# Finding the biaxial strain in the (100) plane that gives TiNi3Ru3W (Pmm2) the wanted density

My target is a density of 11.22 g/cm³ for TiNi3Ru3W (Pmm2), with a tolerance of 0.02 g/cm³. I vary the biaxial strain in the (100) plane and calculate each setting with PBE in VASP. My runs are restricted to 0, +1.5, +3 and +4.5 %.

I started at +4.5 %, which gives 10.92 g/cm³.

The value so far was too low. Since stretching a crystal usually lowers its density, I moved to +3 %, on the side this points to, and obtained 11.00 g/cm³.

The linear estimate from the last two runs is about -1.1 %. At 0 %, the nearest setting I can use, the result is 11.22 g/cm³.

Since this is within the tolerance, no further runs were needed.